Among 8 crystals that contain molybdenum, the aim is an effective electron mass of 0.522 mₑ within 0.005 mₑ. Candidates are calculated one after another with LDA in VASP. Before these calculations, all structures had been relaxed with PBE+D3(BJ).

The table below lists the minimum direct gap of each candidate, taken from earlier calculations.

```
candidate	structure	minimum direct gap (eV)
Mo2SeS3	P-3m1	1.6
Mo2Se3S	P3m1	1.2
Nb2Mo2O11	R-3m	2.1
WMoO4	P-6m2	1.2
WMoSe2S2	P-6m2	1.2
WMoSeS3	P3m1	1.1
MoTeSe	R3m	1.4
MoSe2	R3m	1.5
```

Earlier results for crystals that contain molybdenum show that those with a larger minimum direct gap mostly also have a larger effective electron mass. This guides the choice of candidates.

A first calculation, for Nb2Mo2O11, yields an effective electron mass of 0.648 mₑ. With the value above the target, MoSe2 is tried next for its smaller minimum direct gap of 1.5 eV. The result is 0.537 mₑ. Linear estimate from the last two results: a minimum direct gap of about 1.4 eV. Nearest among those left is MoTeSe with 1.4 eV. Its result is 0.525 mₑ. This is the crystal that was looked for, and the search ends here.